## On the biaxial strain in the (100) plane at which Ta2MnSnO8 (C2/m) attains a set band gap

The search concerns Ta2MnSnO8 (C2/m): which biaxial strain in the (100) plane gives a band gap of 0.96 eV, within 0.01 eV? It is carried out with PBEsol in GPAW 26.7.0. Only the settings 0, +0.8, +1.6 and +2.4 % can be used for runs.

A first run at 0 % gives 0.83 eV.

The result from the first run, made at one end of the settings, is too low. The search is thus confined to one side, and +0.8 % follows. The value obtained is 0.88 eV.

The last two runs, joined by a straight line, point to about +2.08 %. At +2.4 %, the nearest available, 0.96 eV is obtained.

The target of 0.96 eV is met within the tolerance. The search is complete after three runs.

The table below lists the runs described above, in the sequence in which they were performed.

```
strain (%)  band gap (eV)
0                    0.83
0.8                  0.88
2.4                  0.96
```